This section looks for the pressure that brings the lattice parameter a of BaSeO4 (F-43m) to 7.595 Å within 0.020 Å. Each run is a PET-OMat-S calculation in UPET. The settings we are able to run are 0, 2.5, 5, 7.5 and 10 GPa, and no others.

The first setting is 0 GPa, which gives 7.728 Å. We know that pressure usually shortens the lattice parameters. With the current value too high, that points towards 5 GPa, and the run there gives 7.472 Å. Drawing a straight line through the last two results, the target lies near 2.6 GPa. The nearest available setting, 2.5 GPa, gives 7.581 Å. The result lies within the tolerance, which completes the search.

For reference, here are all of the runs in the order they were carried out.

```
pressure (GPa)  a (Å)
0               7.728
5               7.472
2.5             7.581
```